The biaxial strain in the (001) plane at which the effective electron mass of Li4ZrTiSi2O10 (P4mm) equals 1.93 mₑ, to within 0.01 mₑ, is found by calculations in Quantum ESPRESSO 7.5 with PBEsol. Runs can be carried out at -2.4, -1.2, 0, +1.2 and +2.4 % and at no other setting.

The first run, at +2.4 %, gives 2.02 mₑ.

The first run used a setting at one end of the range, and its value was too high. Only settings on one side remain, so the next run uses +1.2 %. It gives 1.93 mₑ. The deviation from the target 1.93 mₑ is within the tolerance. The search ends here.